**Which share of Bi replaced by Sb brings GeSnBi4Se8 (single layer) to the wanted formation energy?**

We look for the share of Bi replaced by Sb at which the formation energy of GeSnBi4Se8 (single layer) reaches −0.283 eV/atom, within 0.004 eV/atom, and answer this with PBEsol calculations in GPAW 26.7.0. At present the workflow accepts just the settings 0, 25, 50, 75 and 100 %.

The first result is −0.302 eV/atom, at 25 %.

We are below the target, but one result cannot show the direction. A second run at 50 % gives −0.282 eV/atom.

This lies within the tolerance, and the search closes after two runs.